r2SCAN calculations in VASP 6.6.1 are used to find at which share of Ru replaced by Os the lattice parameter c of TaRu (Imma) equals 3.152 Å, within 0.001 Å. The accessible settings are limited to 0, 25, 50, 75 and 100 %, and no intermediate values can be run.

A first run at 0 % yields 3.135 Å. Because the opening run used the extreme setting and fell short of the target, the remaining options all lie on one side of it. Next in line is 25 %, with a result of 3.141 Å. The last two runs, joined by a straight line, put the target near 71 %. 75 % is the closest available setting and gives 3.149 Å. Using a straight line through the last two runs, the estimate is about 94 %. The nearest setting, 100 %, yields 3.152 Å. After four runs, the search ends at 100 %, where the result of 3.152 Å meets the target of 3.152 Å.